Among 12 crystals of space group Cm that contain oxygen, one with a minimum direct gap of 3.6 eV (tolerance 0.1 eV) is sought. Candidates are calculated one after the other with PBE0@PBE in GPAW. The crystal structures used here had been relaxed beforehand with rev-vdW-DF2. For all candidates, the mean atomic mass is known in advance. The values are as follows.

| candidate | mean atomic mass (u) |
|---|---|
| CdSnO2 | 65.8 |
| GePbO2 | 78.0 |
| Ge3Sn5O8 | 58.7 |
| ZnSnO2 | 54.0 |
| Sn3PbO4 | 78.4 |
| CdSn3O4 | 66.6 |
| Ge3Pb5O8 | 86.4 |
| MgSnO2 | 43.8 |
| GeSn3O4 | 61.6 |
| Mg3GeO4 | 26.2 |
| Mg2GeSnO4 | 38.0 |
| Zn5Ge3O8 | 42.0 |

Earlier results for crystals of space group Cm that contain oxygen show that those with a higher mean atomic mass mostly have a smaller minimum direct gap. This guides the choice of the next candidate.

We start with GePbO2, which gives 3.1 eV.

To bring the value up, we go to a lower mean atomic mass. The candidate CdSnO2, at 65.8 u, gives 2.8 eV.

This does not follow the rule of thumb: CdSnO2 takes the result away from the target. Other factors besides the mean atomic mass play a part, and the search goes on. To bring the value up, we go to a lower mean atomic mass. The candidate MgSnO2, at 43.8 u, gives 3.5 eV.

It matches the target of 3.6 eV within the tolerance, and the search stops after three runs.